Question: at which pressure does the band gap of Sr2AlSbO6 (Fm-3m) reach 1.7 eV, within 0.1 eV? Calculations with PBE+D3 in CP2K are used to find out. The crystal structures were relaxed beforehand with PBE. We can set up runs at 0, 5, 10, 15 and 20 GPa and at no other setting.

Starting at 20 GPa, the calculation gives 2.8 eV. Too high on the first run, which already used an extreme setting. The remaining choices all lie on one side. Trying 10 GPa: 2.2 eV.

Drawing a straight line through the two latest results points to roughly 1.7 GPa. At 0 GPa, the nearest setting, the value is 1.6 eV. This meets the target of 1.7 eV. Search ends.